At which biaxial strain in the (010) plane does the minimum direct gap of CaSO4 (Cmcm) come to 6.658 eV, within 0.010 eV? Runs with PBEsol in VASP were made to find out. The set of settings was fixed in advance at -4.5, -3, -1.5 and 0 %, so runs could be made at these values only.

The search began at 0 %, which gave 6.568 eV.
After the first run at an extreme setting gave a value that was too low, the search was limited to settings on one side. The result for -3 % was 6.727 eV.
A linear estimate from the last two runs put the target at about -1.7 %. The run was made at -1.5 %, the nearest available, and gave 6.651 eV.
That met the target of 6.658 eV within the tolerance, so the search stopped.

The following table lists the runs in the order they were made.

| strain (%) | minimum direct gap (eV) |
|---|---|
| 0 | 6.568 |
| -3 | 6.727 |
| -1.5 | 6.651 |